Target: effective hole mass of 0.842 mₑ (tolerance 0.040 mₑ). Candidates: 13 crystals that contain cadmium. Method: PBE, VASP, one candidate per run.

The band gap of each candidate is known from earlier calculations:

<table>
<tr><th>candidate</th><th>band gap (eV)</th></tr>
<tr><td>Zn3CdTe2SeS (Cm)</td><td>0.658</td></tr>
<tr><td>MgIn4CdS8 (F-43m)</td><td>1.361</td></tr>
<tr><td>CsCdIF2 (Pmmm)</td><td>2.178</td></tr>
<tr><td>Sc2CdS4 (I-42d)</td><td>1.276</td></tr>
<tr><td>Mg8ZnCdO10 (P2/m)</td><td>2.703</td></tr>
<tr><td>Zn3Cd3Te2Se2S2 (Pc)</td><td>0.642</td></tr>
<tr><td>Tl2Cd2I3Cl3 (P-4m2)</td><td>0.757</td></tr>
<tr><td>MgZnCd3Te4Se (C222)</td><td>0.875</td></tr>
<tr><td>Cd5Te3Se2 (Cm)</td><td>0.393</td></tr>
<tr><td>Zn2Cd2HgSeS4 (Cm)</td><td>0.744</td></tr>
<tr><td>Be2Cd2Te3Se (R3m)</td><td>0.844</td></tr>
<tr><td>Mg3CdO4 (P2/m)</td><td>1.814</td></tr>
<tr><td>Mg5CdO6 (P2/m)</td><td>2.701</td></tr>
</table>

Trend used for selection, valid for crystals that contain cadmium: a larger band gap usually goes with a larger effective hole mass, according to earlier results.

For Cd5Te3Se2, the first candidate, the calculation gives 0.121 mₑ. The value is too low. Mg3CdO4, whose band gap is larger at 1.814 eV, is calculated next and gives 1.143 mₑ. Linear estimate from the last two results: band gap ≈ 1.395 eV. Nearest remaining candidate: MgIn4CdS8 (1.361 eV), result 1.167 mₑ. For MgIn4CdS8, the deviation from the target increased despite the trend in band gap. The rule of thumb does not hold in every case. Since the value is above the target, Tl2Cd2I3Cl3 is chosen for its smaller band gap (0.757 eV). Result: 0.524 mₑ. A straight line through the last two results puts the target at a band gap of about 1.056 eV. Of the candidates left, MgZnCd3Te4Se comes nearest, at 0.875 eV, and it gives 0.205 mₑ. With MgZnCd3Te4Se, the search moved away from the target, showing that band gap is not all that counts. Since the value is below the target, Sc2CdS4 is chosen for its larger band gap (1.276 eV). Result: 0.851 mₑ. Search complete: this crystal meets 0.842 mₑ.